The share of Ti replaced by Ge at which the volume per atom of TiO2 (P6_222) equals 18.90 Å³, to within 0.20 Å³, is found by calculations in VASP 6.6.1 with PBEsol. The set of settings for which results can be obtained is limited to 0, 33.3, 66.7 and 100 %.

The search begins at 0 %, where the value is 19.71 Å³. The first run used a setting at one end of the range, and its value was too high. Only settings on one side remain, so the next run uses 66.7 %. It gives 17.69 Å³. A line through the last two points meets the target at about 27 %. The run at 33.3 %, the nearest setting, yields 18.80 Å³. The deviation from the target 18.90 Å³ is within the tolerance. The search ends here.